### Picking out one of the crystals that contain boron by its elastic constant C44

The aim is to find, among 8 crystals that contain boron, a crystal whose elastic constant C44 is 73.4 GPa to within 4.0 GPa. Each candidate is calculated in turn with PET-OMat-S using UPET.

Here are the values of formation energy for the candidates, all from earlier calculations:

| candidate | structure | formation energy (eV/atom) |
|---|---|---|
| Ti6SiSnB | P-6 | -0.5169 |
| Al2BAs2P | P3m1 | -0.2062 |
| Li3Hf2Ir3B | R3m | -0.4601 |
| AlB4PN4 | R3m | -0.6992 |
| BP | wurtzite | -0.4094 |
| TiTa3B4 | Pm-3m | -0.6254 |
| Hf6SiSnB | P-6 | -0.4643 |
| LaLuIr6B4 | P6/mmm | -0.6576 |

For crystals that contain boron, earlier results show that the elastic constant C44 is mostly lower where the formation energy is higher, so the search follows that trend.

The first candidate is Ti6SiSnB, and its elastic constant C44 comes out at 95.0 GPa.

The result is too high, so a crystal whose formation energy is higher comes next. That is Li3Hf2Ir3B (-0.4601 eV/atom), which gives 45.6 GPa.

From a straight line through the last two points, the target should lie at a formation energy of around -0.4921 eV/atom. Hf6SiSnB, at -0.4643 eV/atom, is the closest of those left and gives 88.6 GPa.

Unfortunately this one ends without a hit. Every result so far, read together with the rule that steered the search, points to a formation energy between -0.4643 eV/atom and -0.4601 eV/atom, and none of the candidates we haven't tried yet lies in that range. For the record, Hf6SiSnB came closest to 73.4 GPa with 88.6 GPa.